Finding a crystal with a target minimum direct gap among films with (11-20) faces that contain sulfur

This search asks which of 10 films with (11-20) faces that contain sulfur reaches a minimum direct gap of 0.9 eV, with a tolerance of 0.1 eV. The calculations use PBEsol in VASP 6.6.1 and treat the candidates one by one.

The table below lists the mean nearest-neighbour distance of all candidates, taken from calculations done earlier.

```
candidate          crystal structure    film  mean nearest-neighbour distance (Å)
MgZn2CdS4(11-20)                 R3m   9.8 Å                               2.3287
Mg3TeSeS(11-20)                 P3m1  10.6 Å                               2.5078
Zn3Te2S(11-20)                  P3m1   4.1 Å                               2.4046
La2SO2(11-20)                  P-3m1   8.0 Å                               2.4043
Mg3Hg2SeS4(11-20)                R3m   6.2 Å                               2.4406
Mg2Zn3S5(11-20)                  R3m   5.8 Å                               2.3039
CdHgS2(11-20)                    R3m   8.3 Å                               2.4742
MgS(11-20)                  wurtzite  18.1 Å                               2.4169
SnPb4Se3S2(11-20)               R-3m   6.4 Å                               2.7478
Mg4TeS3(11-20)                  P3m1   8.3 Å                               2.4324
```

To choose among the candidates, we rely on earlier results for films with (11-20) faces that contain sulfur. In those, a larger mean nearest-neighbour distance has mostly been accompanied by a smaller minimum direct gap.

Our first choice is La2SO2(11-20). Its minimum direct gap turns out to be 2.7 eV. This is too high, so we next try a crystal with a larger mean nearest-neighbour distance: Mg3TeSeS(11-20), whose mean nearest-neighbour distance is 2.5078 Å. It gives 2.1 eV. From a linear estimate based on the last two results, the target lies at a mean nearest-neighbour distance of about 2.7148 Å. Among those left, SnPb4Se3S2(11-20) is nearest (2.7478 Å) and gives 0.2 eV. At this point the search has come to an end without a match. Judging from the results so far and the rule that guided the search, the crystal we are looking for should have a mean nearest-neighbour distance between 2.5078 Å and 2.7478 Å. However, none of the candidates we have not yet tried falls in that range, so there is nothing left to test. The closest result we obtained was that of SnPb4Se3S2(11-20), at 0.2 eV, after three runs in total.